Candidate by candidate, rev-vdW-DF2 calculations in CP2K test 11 crystals that contain silicon for a minimum direct gap within 0.090 eV of 2.766 eV. From earlier calculations, the volume per atom of each candidate is known. The values are as follows.

| candidate | structure | volume per atom (Å³) |
|---|---|---|
| Si2Ge | P3m1 | 21.4 |
| SiSn | zinc blende | 28.1 |
| Si2SnO6 | C2 | 13.8 |
| SiGe4PbN8 | C2/m | 11.0 |
| CaAlSiH | P3m1 | 17.2 |
| HfSiO4 | Cmmm | 10.2 |
| SiGeO4 | Cmmm | 8.8 |
| Si2GeN4 | R3m | 9.0 |
| SiGe | R-3m | 22.0 |
| SiGe | wurtzite | 22.1 |
| SiGe3C4 | P3m1 | 16.6 |

The search draws on a trend in earlier results for crystals that contain silicon. Those with a larger volume per atom mostly show a smaller minimum direct gap.

The search starts with Si2Ge. Its minimum direct gap is 0.578 eV. Too low. We turn to SiGeO4, whose volume per atom is smaller at 8.8 Å³, and obtain 2.800 eV. With that, the search finds its crystal and ends.